A crystal with a target ionisation energy among films with (010) faces

The question is which of 11 films with (010) faces has an ionisation energy within 0.090 eV of 5.955 eV. Calculations with LDA in GPAW 26.7.0 are made for one candidate after another. The structures were not relaxed at the level used here. They were relaxed beforehand with PBEsol.

For each candidate, the band gap is available from earlier calculations. The table that follows gives these values.

```
candidate          crystal structure                    film  band gap (eV)
AgBiO2(010)                     C2/m                   8.8 Å            1.1
In2SbAs(010)                      Cm                  20.1 Å            0.3
Si5Ge(010)                      Imm2        17.4 Å, H-capped            0.7
ZnBe2CdTe3Se(010)                 Cm                   6.2 Å            1.9
ScAlN2(010)                     Pmmn                   4.4 Å            1.4
ZnBeTeS(010)                      Cm                   3.9 Å            3.2
ZrTiPb2O6(010)                  Amm2                  12.0 Å            2.3
Ge2SnTe2Se(010)                   Cm                   4.2 Å            0.6
ZrHfO4(010)                        –  10 Å, O at the surface            3.3
SrSnS3(010)                     Pnma                   7.7 Å            0.9
PbCl2(010)                      Pnma                   9.0 Å            3.3
```

Earlier results for films with (010) faces point to a relation between band gap and ionisation energy. A larger band gap mostly comes with a higher ionisation energy. The search is guided by this relation.

The first candidate is Ge2SnTe2Se(010). Its ionisation energy comes out as 4.608 eV. A result that is too low calls for a larger band gap. The candidate ZrTiPb2O6(010) has 2.3 eV. It yields 5.762 eV. Since the result is too low, ZnBeTeS(010) is chosen next for its larger band gap of 3.2 eV. It yields 6.018 eV. The result meets the target of 5.955 eV within the tolerance. This crystal is the one sought, and the search ends after three runs.